We search for the thickness of a film with (11-20) faces that brings the mean nearest-neighbour distance of AuPt (WC type) to 2.6550 Å, with a tolerance of 0.0030 Å. Each run uses PBEsol in VASP. The calculations can be set up for the following settings and no others: 5.6, 7, 8.3 and 9.7 Å.

At 5.6 Å, the first calculation yields 2.6098 Å.

The first result, taken at an end of the range, was too low. This leaves only one direction open. Running with 7 Å gives 2.6538 Å.

The result lies within the tolerance, and the target of 2.6550 Å is met after two runs.